At what biaxial strain in the (10-10) plane does CaGaAgSb2 (P3m1) reach a strain normal to the plane of 1.385 %, to within 0.100 %? To find out, we run PBEsol calculations in VASP at several settings. You can choose from -1, -0.5, +0.5 and +1 %. Other settings cannot be run.

At +0.5 %, the first calculation comes out at -0.587 %.

The result so far is too low. Since a crystal that is stretched in a plane usually gets thinner across it, the next run moves to -1 %, which gives 1.395 %.

The result falls within the tolerance, which completes the search.

Exactly 1.385 % would correspond to about -0.992 %, going by interpolation between the runs.